Which share of O replaced by S brings the maximum gap near the Fermi level of Al4CO4 (Cmc2_1) to 2.957 eV within 0.100 eV? Runs with HSE06 in the unnamed code answer this. Calculations exist for 0, 3.12, 6.25 and 12.5 % and for no other settings.

We start at 3.12 %. The result is 4.008 eV. The value is too high, but the direction is not yet known. A second run at 0 % gives 5.183 eV. From the last two runs, a straight line hits the target at roughly 5.9 %. At 6.25 %, the closest setting, the result is 3.286 eV. That is closer, but not there yet. Going further, to 12.5 %, gives 2.984 eV. This is within the tolerance, so the search ends.